What share of Ga replaced by In gives GaS (P6_3/mmc) a lattice parameter a of 3.6070 Å, within 0.0100 Å? rev-vdW-DF2 calculations in VASP provide the answer. The choice is limited to 0, 25, 62.5, 87.5 and 100 %, since runs are possible only there.

The first run, at 87.5 %, gives 3.8576 Å.

The value is too high. With one run the direction is unknown, so a second is made at 100 %, giving 3.8965 Å.

The last two runs, joined by a straight line, point to about 7 %. At 0 %, the nearest available setting, the value is 3.6048 Å.

That is close enough to 3.6070 Å. The search needed three runs in all.